This section follows a search for the thickness of a film with (001) faces that brings the surface energy of OsSi (P2_13) to 2.82 J/m², with a tolerance of 0.02 J/m², based on PET-MAD-S 1.6 runs in UPET. Runs are available at 4.7, 7.1, 9.5 and 11.9 Å and at no other settings, which means the setting in question can only be one of these.

Starting at 9.5 Å, the calculation gives 3.14 J/m².

As the result is too high and the direction of change is not yet known, the next run is placed at 11.9 Å, which yields 3.15 J/m².

That step led in the wrong direction, and a run on the opposite side, at 7.1 Å, yields 3.00 J/m².

The change went the right way but fell short, and a run further along, at 4.7 Å, yields 2.82 J/m².

That is close enough to 2.82 J/m² to fall within the tolerance, and no further runs were needed.